## In2SeS (P3m1): finding the number of layers that gives a chosen band gap

The task is to find the number of layers that gives In2SeS (P3m1) a band gap of 1.536 eV, to within 0.070 eV. The band gap is calculated with GLLB-SC in GPAW. The calculations start from structures relaxed with another method, PBE+D3(BJ). Only the settings 1, 2, 3 and 4 layers can be computed.

At 2 layers, the calculation yields 2.206 eV.
The value exceeds the target. To learn the direction, we try 1 layer, which gives 3.069 eV.
The direction was wrong, so the search reverses. The run at 4 layers gives 1.572 eV.
The result falls within the tolerance around the target. The search is complete after three runs.